Target surface energy for ZrNbN2 (P-6m2): scan of thickness of a film with (11-20) faces

Calculations with MACE-MPA-0 in MACE determine the thickness of a film with (11-20) faces that brings the surface energy of ZrNbN2 (P-6m2) to 2.01 J/m² within 0.01 J/m². Of all settings, only 4.6, 6.1, 7.7 and 9.2 Å can be used for runs.

At 7.7 Å the value is 2.03 J/m².

Too high, direction unknown from one run. Second run at 6.1 Å gives 2.07 J/m².

That step moved away from the target. At 9.2 Å, on the other side, the result is 2.01 J/m².

The search is complete after three runs, as this result lies within tolerance.